# Finding the pressure that gives SiC (P3m1) the wanted maximum zone-centre phonon frequency without LO shift

The aim is to find the pressure at which SiC (P3m1) reaches a maximum zone-centre phonon frequency without LO shift of 945.9 cm⁻¹, to within 2.0 cm⁻¹. We use PBEsol calculations, run in VASP 6.6.1. The workflow supports runs at 0, 2.5, 5 and 7.5 GPa and at no other settings.

At 0 GPa, the first run gives 920.1 cm⁻¹.
A first run at the outermost setting gave a value that was too low. The only way to go from there is toward the other end, so we tried 5 GPa next and got 941.7 cm⁻¹.
We are getting closer but have not reached the target yet, so we continue to 7.5 GPa, which gives 952.0 cm⁻¹.
No available setting meets the target. The neighbouring settings 5 GPa and 7.5 GPa bracket 945.9 cm⁻¹, yet both miss the tolerance. Of the two, 5 GPa comes closest at 941.7 cm⁻¹, and linear interpolation puts the target at about 6.0 GPa.